Target mean nearest-neighbour distance in crystals of space group Pm

Using PBEsol in VASP, the mean nearest-neighbour distance is calculated for candidates from 15 crystals of space group Pm in turn until one lies within 0.03 Å of 2.17 Å. The following table gives the known mean atomic mass of each candidate.

| candidate | mean atomic mass (u) |
|---|---|
| ZnCd3Se2S2 | 78 |
| MgSn3O4 | 56 |
| Y2Sc3Al2InN8 | 37 |
| Mg2Zn3Cd3O8 | 44 |
| Mg2ZnCdSe4 | 68 |
| HfTa2WSi4 | 105 |
| InAg9AuSn | 117 |
| Ta2NbAs2P | 106 |
| Zr3HfSi4 | 71 |
| Ga2In2SeS3 | 68 |
| MgZn3Cd4Te5Se3 | 97 |
| ZrHfV2O8 | 42 |
| YSc4Al2InN8 | 34 |
| HfTi2WO8 | 49 |
| Al2Ga2SbAs3 | 67 |

Among crystals of space group Pm, a higher mean atomic mass has mostly gone with a larger mean nearest-neighbour distance in earlier results. The choice of candidates follows this trend.

Starting with Y2Sc3Al2InN8, the result is 2.21 Å.

The value exceeds the target, so the search moves to a lower mean atomic mass. YSc4Al2InN8, at 34 u, gives 2.16 Å.

The result matches the target of 2.17 Å within the tolerance, so this crystal is the one sought.